Setting the density of states near the Fermi level of FeNiPt (P3m1) by biaxial strain in the (0001) plane

Which biaxial strain in the (0001) plane gives FeNiPt (P3m1) a density of states near the Fermi level of 0.92 states/eV per atom? A deviation of up to 0.01 states/eV per atom is accepted. The density of states near the Fermi level is calculated with PBEsol in FLEUR. The available settings are 0, +1, +2 and +3 %. No others can be computed.

We start at +1 % and get 0.88 states/eV per atom. This is too low. With a single run the direction is unknown, so we test 0 % and get 0.85 states/eV per atom.

By a linear estimate, the target lies at about +2.3 %. The closest available setting is +2 %, and it gives 0.92 states/eV per atom. This is within the tolerance. The search ends.